Here we have 12 crystals that contain cadmium, and we look for one with a longitudinal speed of sound of 3.224 km/s, within 0.090 km/s. The longitudinal speed of sound is calculated for one candidate at a time with PBEsol in VASP. Before we start, it helps to look at the mean nearest-neighbour distance of each candidate. These values come from earlier calculations:

\begin{tabular}{lrr}
\hline
candidate & structure & mean nearest-neighbour distance (Å) \\
\hline
CdHg2Te3 & I-4m2 & 2.82 \\
Cd4Te3Se & Cm & 2.73 \\
CdSO4 & I-4 & 1.60 \\
Ca2CdSe2F2 & P-4m2 & 2.47 \\
ZnCdO2 & I4\_1/amd & 2.10 \\
Cd2Hg3Te4Se & Imm2 & 2.75 \\
SrCdF4 & P4/nmm & 2.40 \\
ZnCdHg2S4 & Amm2 & 2.43 \\
Cd2SiSnP4 & I-4 & 2.36 \\
MgZnCd2S4 & R3m & 2.42 \\
ZnCdHgTe3 & P3m1 & 2.72 \\
CdSnO2 & P4/mmm & 2.42 \\
\hline
\end{tabular}

Here is a helpful pattern from earlier results: among crystals that contain cadmium, the longitudinal speed of sound mostly falls as the mean nearest-neighbour distance rises. So we let the mean nearest-neighbour distance guide our choice.

First we calculate CdHg2Te3 and get a longitudinal speed of sound of 2.893 km/s.

Too low. So we look for a smaller mean nearest-neighbour distance and choose ZnCdHgTe3, at 2.72 Å. Its result is 3.158 km/s.

We have found our crystal, so the search is finished.